The aim is to find the share of In replaced by Sc at which In2O3 (Pbcn) has a formation energy of -1.869 eV/atom, within 0.100 eV/atom. The runs use SCAN in VASP 6.6.1. The possible settings are 0, 25, 50, 75 and 100 %. Values between them were not calculated.

The search starts at 100 %. This gives -3.869 eV/atom. A result that is too low at an extreme setting leaves settings on one side only. The search therefore continued with 75 %. This run gave -3.350 eV/atom. A straight line through the last two runs reaches the target at about 4 %. The nearest available setting is 0 %. It gives -1.833 eV/atom. The result lies within the tolerance. No further runs were needed.

All runs are given in the following table. They appear in the order in which they were made.

| share replaced (%) | formation energy (eV/atom) |
|---|---|
| 100 | -3.869 |
| 75 | -3.350 |
| 0 | -1.833 |